**The minimum direct gap of Zn2TeSe (R3m) as a function of the strain along [0001] under uniaxial stress**

The task is to find the strain along [0001] under uniaxial stress that brings the minimum direct gap of Zn2TeSe (R3m) to 0.44 eV, within 0.01 eV. Each run is a calculation with LDA in CP2K 2026.2. Only the settings 0, +1, +2 and +3 % can be computed. Values between them are not available.

A first calculation at 0 % yields 0.48 eV.

The value from the first run is too high. That run used the outermost setting, so nothing lies further in that direction. We therefore turn to +1 %, and obtain 0.44 eV.

At +1 %, the result of 0.44 eV is acceptable. The search is complete.